The aim was to find the biaxial strain in the (001) plane at which the mean nearest-neighbour distance of HfTiO4 (C2/m) reached 1.9574 Å, within 0.0006 Å. Calculations with PBEsol in VASP were used. Runs were possible only at -2.4, -1.2, 0, +1.2 and +2.4 %.

The first run, at 0 %, gave 1.9602 Å. The last value came out too high. As stretching a crystal usually moves its atoms apart, the appropriate side was clear, and −2.4 % produced 1.9535 Å. From a straight line through the last two points, the target lay at about −1.0 %. A run at the nearest available setting, −1.2 %, returned 1.9574 Å. The result fell inside the tolerance, so no further runs were made. The search took three runs.